This search targets a mean nearest-neighbour distance of 2.4889 Å, within 0.0004 Å, for Al3SbAs2 (Imm2). The variable is the share of Al replaced by Ga, and r2SCAN calculations in the unnamed plane-wave code supply each value. We restrict the runs to 0, 16.7, 50, 83.3 and 100 %, and no intermediate settings are computed.

At 16.7 %, the first calculation yields 2.4897 Å. The value lies above the target. One run alone does not reveal the direction, so we try 83.3 % next and obtain 2.4851 Å. The target lies between the results at 16.7 % and 83.3 %, so the next run is at 50 %, between them. It gives 2.4877 Å. Neither 16.7 % nor 50 % brings the result within the tolerance, although the target of 2.4889 Å lies between their values. The search therefore reports 16.7 % as the closest, with 2.4897 Å, and estimates from a straight line between the two that the target lies at about 30 %.